# Choosing the strain along [010] under uniaxial stress that gives SiSn2S4 (P2_1/c) a target minimum direct gap

The strain along [010] under uniaxial stress is varied until the minimum direct gap of SiSn2S4 (P2_1/c) lies within 0.01 eV of 2.57 eV. The minimum direct gap is obtained with HSE06@PBE in GPAW. Structure relaxation had been done separately with rev-vdW-DF2. Only the settings 0, +1.5, +3 and +4.5 % are available for calculation.

Run 1 is at +3 % and gives 2.68 eV. The result is above the target. A second run at 0 % is needed to find the direction. It gives 2.57 eV. The deviation from 2.57 eV is within the tolerance. In total, the search took two runs.